**Finding a crystal with a target density among crystals of space group P2/m**

We want to find which of 12 crystals of space group P2/m has a density of 8.184 g/cm³, within 0.100 g/cm³. We calculate the density for one candidate at a time with PBEsol in GPAW 26.7.0.

For every candidate, the mean atomic mass is already known. The table shows these values.

\begin{tabular}{lr}
\hline
candidate & mean atomic mass (u) \\
\hline
Au3SnSb & 166.28 \\
Ti3Al6Ni2W & 50.56 \\
ZrTi2NbGe4 & 71.30 \\
PtSnTe2S2 & 105.52 \\
TiNb2MoN4 & 48.21 \\
BaCaGa2Bi2 & 122.47 \\
Pb8Se5S3 & 134.29 \\
SiGe3O8 & 31.16 \\
TaPt2SnTe8 & 142.55 \\
Si3SnO8 & 27.58 \\
Sn3SeS2 & 83.20 \\
CaAl2C2 & 23.61 \\
\hline
\end{tabular}

For crystals of space group P2/m, earlier results link a higher mean atomic mass to a higher density in most cases, and this guides the choice.

For the first candidate, BaCaGa2Bi2, we obtain 6.704 g/cm³. With the result below the target, we turn to a higher mean atomic mass. The candidate TaPt2SnTe8 has a mean atomic mass of 142.55 u and gives 8.877 g/cm³. From a linear estimate based on the last two results, we expect the target near a mean atomic mass of 136.15 u. The nearest remaining candidate is Pb8Se5S3, at 134.29 u, which yields 8.170 g/cm³. At 8.170 g/cm³, Pb8Se5S3 matches the target of 8.184 g/cm³ within the tolerance. In all, we make three runs.